Finding the thickness of a film with (10-10) faces that gives PtTe2 (CdI2 type) a wanted surface energy

Question: what thickness of a film with (10-10) faces gives PtTe2 (CdI2 type) a surface energy of 0.38 J/m², within 0.01 J/m²? Runs at several settings with PBE in VASP 6.6.1 answer it. The available settings are 3.5, 7, 10.5 and 14 Å. Runs at other values are not possible.

Run 1 is at 3.5 Å. It gives 0.25 J/m².

First run: extreme setting, value too low. Only the settings on one side remain, so 7 Å comes next. Result: 0.38 J/m². The result falls within the tolerance. No further runs are needed.